The lattice parameter c of Ga2BP3 (Cc) should come to 6.1685 Å, give or take 0.0400 Å. We vary the share of P replaced by Sb and compute the lattice parameter c with LDA in the unnamed plane-wave code. The search is limited to 0, 33.3, 50, 83.3 and 100 %. Runs at other settings are not possible.

First run: 83.3 %, giving 6.7658 Å. The value is too high, but the direction is not yet known. A second run at 33.3 % gives 6.3371 Å. The linear estimate is about 14 %. We use 0 %, the nearest setting, and obtain 6.1540 Å. This is within the tolerance, so the search ends.

The table below lists all runs in the order they were made.

<table>
<tr><th>share replaced (%)</th><th>c (Å)</th></tr>
<tr><td>83.3</td><td>6.7658</td></tr>
<tr><td>33.3</td><td>6.3371</td></tr>
<tr><td>0</td><td>6.1540</td></tr>
</table>